### Crystals that contain manganese: search by maximum atomic spin moment

Target: a maximum atomic spin moment of 3.0 μB ± 0.1 μB, among 9 crystals that contain manganese. Each maximum atomic spin moment is calculated individually with SCAN in VASP.

The table lists the mean nearest-neighbour distance of each candidate, taken from earlier calculations.

\begin{tabular}{lr}
\hline
candidate & mean nearest-neighbour distance (Å) \\
\hline
MnNi3 (Cu3Au type) & 2.497 \\
MnFeNi9Pd (P4mm) & 2.474 \\
Mn2NiAuSb2 (P-62m) & 2.648 \\
MnFe2Si (Heusler) & 2.392 \\
MnAu4 (I4/m) & 2.819 \\
MnFeCoNi9 (P4mm) & 2.459 \\
MnRh (CsCl type) & 2.606 \\
MnNi (CsCl type) & 2.518 \\
MnPd (CsCl type) & 2.688 \\
\hline
\end{tabular}

Previous results for crystals that contain manganese show mean nearest-neighbour distance and maximum atomic spin moment rising together in most cases, with a larger mean nearest-neighbour distance usually paired with a larger maximum atomic spin moment. This guides the selection.

1. The search begins with MnRh, whose maximum atomic spin moment is 3.7 μB.
2. That is too high, so a crystal with a smaller mean nearest-neighbour distance comes next: MnFe2Si, with a mean nearest-neighbour distance of 2.392 Å. It gives 2.8 μB.
3. A linear estimate from the last two results points to a mean nearest-neighbour distance near 2.440 Å. The closest remaining candidate is MnFeCoNi9, at 2.459 Å, with a result of 3.6 μB.

The search ends here without a match. The results so far and the search rule put the wanted crystal at a mean nearest-neighbour distance between 2.392 Å and 2.459 Å, but none of the untried candidates falls in that range. The closest result was that of MnFe2Si, at 2.8 μB.